Here I try to find, out of 9 films that contain gallium, one whose band gap is 2.034 eV within 0.080 eV. Each candidate is calculated separately with PBEsol in the unnamed code.

From earlier calculations, I already have the mean nearest-neighbour distance for every candidate:

| candidate | crystal structure | film | mean nearest-neighbour distance (Å) |
|---|---|---|---|
| GaMo4S8(001) | F-43m | 14.5 Å | 2.3087 |
| AlGa4Bi5(100) | Imm2 | 6.7 Å | 2.7393 |
| Sr2GaSbO6(100) | I4/m | 5.5 Å | 1.9937 |
| GaIn3As4(010) | Cm | 8.5 Å | 2.5336 |
| GaInO3(0001) | R-3 | 14.1 Å | 1.9858 |
| GaAlN2(11-20) | R3m | 6.3 Å | 1.8431 |
| Sc4AlGaN6(010) | C2/m | 13.8 Å | 2.0960 |
| AlGaAg2As2I2(100) | C2 | 6.1 Å | 2.5233 |
| Ga5InP6(010) | Cm | 11.7 Å | 2.3525 |

Among films that contain gallium, those with a larger mean nearest-neighbour distance have mostly shown a smaller band gap in earlier results. I relied on this when selecting candidates.

For AlGaAg2As2I2(100), the first candidate, I get 1.152 eV. The last result falls short, so I turn to Sc4AlGaN6(010), whose mean nearest-neighbour distance of 2.0960 Å is smaller. This gives 0.609 eV. Contrary to the rule of thumb, Sc4AlGaN6(010) took the value further from the target. The mean nearest-neighbour distance clearly does not decide everything, and I go on. To bring the value up, I pick GaInO3(0001), with a smaller mean nearest-neighbour distance (1.9858 Å), and get 1.738 eV. Too low, so next comes GaAlN2(11-20) with a smaller mean nearest-neighbour distance of 1.8431 Å, giving 2.030 eV. With this result, the search is complete. This is the crystal I was after.